Finding the strain along a shortest lattice vector under uniaxial stress that gives GeBi2Te4 (single layer) a desired film height

We want to find the strain along a shortest lattice vector under uniaxial stress at which GeBi2Te4 (single layer) has a film height of 11.28 Å, to within 0.01 Å, using r2SCAN calculations in GPAW. Calculations are available only at the following settings: -1, 0, +1 and +2 %.

We begin at 0 % and obtain 11.31 Å. The value is above the target, but a single run does not show the direction, so we try +2 % next and obtain 11.24 Å. Drawing a straight line through the two most recent results, the target lies at roughly +0.9 %. At the nearest setting, +1 %, the result is 11.28 Å. This is close enough to 11.28 Å to end the search, which took three runs in total.

The following table gathers the runs described in this section, arranged in the order in which they were performed.

| strain (%) | height (Å) |
|---|---|
| 0 | 11.31 |
| 2 | 11.24 |
| 1 | 11.28 |